The task is to identify, among 8 crystals that contain zinc, one with a band gap of 2.8 eV within 0.1 eV. Calculations with PW91 in SIESTA 5.4.2 are carried out for one candidate at a time. The geometries were not relaxed in the present calculations. They had been relaxed earlier with PBEsol.

The known values of mean atomic mass for the candidates are collected in the table below.

| candidate | structure | mean atomic mass (u) |
|---|---|---|
| Mg3ZnO4 | P4/mmm | 25.29 |
| Zn6Ni5Au | Pmmm | 73.56 |
| Mn2ZnSe4 | spinel | 70.16 |
| Mg3ZnO4 | R-3m | 25.29 |
| K4ZnAsP | R3m | 46.81 |
| ZnSnSbAs | R3m | 95.19 |
| MgZnO2 | C2/m | 30.42 |
| MgZnO2 | Pmn2_1 | 30.42 |

Earlier results for crystals that contain zinc show that those with a higher mean atomic mass mostly have a smaller band gap, and this guides the choice of candidates. The search started from MgZnO2 (C2/m), for which the calculated band gap is 2.3 eV. As the value is too low, the search moved to a lower mean atomic mass, taking Mg3ZnO4 (P4/mmm) (25.29 u). The outcome was 2.8 eV. This crystal meets the requirement, and the search is accordingly closed.